Using PBE+D3(BJ) in VASP, we search for the biaxial strain in the (0001) plane at which the mean nearest-neighbour distance of MoS2 (P6_3/mmc) equals 2.3926 Å within 0.0020 Å. Keep in mind that runs exist for -4.5, -3, -1.5 and 0 % only.

At 0 %, the first calculation gives 2.3987 Å. The current value is too high. We know that stretching a crystal usually moves its atoms apart. That points to −1.5 % as the next setting, and it gives 2.3889 Å. So −1.5 % and 0 % bracket the target of 2.3926 Å, yet neither result is close enough. The nearer one is −1.5 %, giving 2.3889 Å. If we draw a straight line between the two results, it reaches the target at roughly −0.9 %.